For Mo4Se7S (P3m1), we are looking for the biaxial strain in the (0001) plane that gives a band gap of 0.52 eV within 0.01 eV. Each run is a PBEsol calculation in ABINIT. The crystal structures were relaxed beforehand with PBE+D3(BJ). Runs are only possible at -1.6, -0.8, 0, +0.8 and +1.6 %.

Starting from 0 %, we get 0.54 eV. Since the value is too high and one run can't show the direction, we checked +1.6 % as well, which gives 0.40 eV.

Since the target falls between what we got at 0 % and at +1.6 %, the next run is at +0.8 %, between the two. The result is 0.52 eV. This is close enough to the target of 0.52 eV, and we stop after three runs.